Searching films with (11-20) faces for a given minimum direct gap

Using Quantum ESPRESSO 7.5 with PBEsol, the minimum direct gap is calculated for one of 10 films with (11-20) faces after another, until one comes within 0.100 eV of 3.015 eV. Here are the candidates together with their mean nearest-neighbour distance, as found in earlier calculations.

```
candidate	crystal structure	film	mean nearest-neighbour distance (Å)
SrCuSb(11-20)	P6_3/mmc	6.7 Å	2.735
KClO3(11-20)	R3m	5.7 Å	1.742
KSbO3(11-20)	R-3	5.4 Å	2.058
KHgSb(11-20)	P6_3/mmc	9.6 Å	2.936
ZnBe3Se2S2(11-20)	R3m	9.0 Å	2.133
VAlC2(11-20)	P6_3mc	6.6 Å	1.873
TiO2(11-20)	P6_222	9.5 Å	1.818
GaBN2(11-20)	R3m	8.6 Å	1.605
Sc2Al5Ga3N10(11-20)	–	8 Å, Sc at the surface	1.884
CdHgSeS(11-20)	R3m	8.5 Å	2.507
```

Among films with (11-20) faces, a larger mean nearest-neighbour distance has mostly gone with a smaller minimum direct gap in earlier results. That is a useful guide for picking the next candidate. Starting with CdHgSeS(11-20), the calculation gives 0.973 eV. Too low. Moving to a smaller mean nearest-neighbour distance, the next choice is VAlC2(11-20) (1.873 Å), which yields 0.606 eV. With VAlC2(11-20), the result went the wrong way. The mean nearest-neighbour distance alone does not decide the outcome, and the search carries on. Since the result is below the target, a crystal with a smaller mean nearest-neighbour distance comes next. KClO3(11-20), at 1.742 Å, gives 5.656 eV. Drawing a straight line through the two latest results, the target should lie near a mean nearest-neighbour distance of 1.811 Å. The closest remaining candidate is TiO2(11-20) (1.818 Å), which yields 3.024 eV. This is the crystal that was being looked for, so the search ends here.